Calculations with PBE in CP2K 2026.2 are used to find a suitable thickness of a film with (110) faces for BaS (rock salt). The target is an ionisation energy of 3.921 eV. The tolerance is 0.010 eV. LDA was used for an earlier relaxation of the crystal structures. Only the settings 4.4, 8.9, 13.3 and 17.8 Å are available for runs.

At 17.8 Å, the first run gives 3.687 eV. An extreme setting was used first. Its result is too low. This leaves the settings on one side only. The workflow selects 13.3 Å from them and obtains 3.688 eV. More change in the same direction is needed. The next run uses 4.4 Å. It yields 3.920 eV. The target of 3.921 eV is reached within the tolerance. The search stops after three runs.